Using VASP and HSEsol, we search for the biaxial strain in its plane at which Sb2Te3 (single layer) reaches a band gap of 1.09 eV within 0.02 eV. These values were computed on structures relaxed beforehand with PBE. Calculations are available only at the following settings: -3, -1.5, 0, +1.5 and +3 %.

The first run, at +1.5 %, gives 0.84 eV. The value is too low, but one result does not show the direction. A second run at 0 % gives 0.98 eV. Fitting a straight line to the last two results puts the target at roughly -1.2 %. Running at -1.5 %, the nearest setting, gives 1.02 eV. Next, a straight line through the two latest points suggests about -4.1 %. The nearest available choice, -3 %, yields 1.08 eV. That value lies close enough to the target of 1.09 eV, and the search stops after four runs.